Which of 13 crystals of space group Pm has a minimum optical phonon frequency of 105.5 cm⁻¹, within 3.0 cm⁻¹? The minimum optical phonon frequency is calculated for one candidate at a time with GFN1-xTB in tblite 0.8.0.

Before the search begins, the bulk modulus of each candidate is taken from earlier calculations and listed in the table that follows.

| candidate | bulk modulus (GPa) |
|---|---|
| Si7GeSn4 | 73.0 |
| AlGa5As5P | 56.9 |
| Ga2In2AsN3 | 76.5 |
| HfTi5C3N3 | 229.7 |
| AlGa5SbAs5 | 58.0 |
| Ga3SbAs3P | 65.7 |
| Co3PdSi4 | 161.9 |
| In6AsP5 | 65.3 |
| ReW3Se6S2 | 52.7 |
| Si5SnN8 | 147.2 |
| Al2AsP | 68.9 |
| Al7GaP8 | 66.2 |
| Si5Sn2Pb | 67.3 |

Previous results for crystals of space group Pm point to a common trend, in which candidates with a higher bulk modulus mostly have a higher minimum optical phonon frequency. This trend is used to pick the next candidate. For the first candidate, Ga3SbAs3P, the calculation gives 32.6 cm⁻¹. The last result falls short of the target, so Co3PdSi4 is calculated next, with a higher bulk modulus of 161.9 GPa. It gives 106.2 cm⁻¹. This value matches 105.5 cm⁻¹ within the tolerance, so this crystal is the one that was looked for.